This search looks for the strain along [010] under uniaxial stress that brings the band gap of SiGeN2O (P2_1) to 3.641 eV within 0.006 eV. All runs use PBEsol in GPAW. At present, the calculations can be carried out at -2, -1, 0, +1 and +2 % only.

The first run, at 0 %, gives 3.675 eV.

The result lies above the target. To find out which way to move, a second run is made at −1 %, giving 3.705 eV.

The linear estimate through the last two points is about +1.1 %. At +1 %, the nearest setting available, the result is 3.640 eV.

Here the result falls within the tolerance around the target 3.641 eV, and the search ends.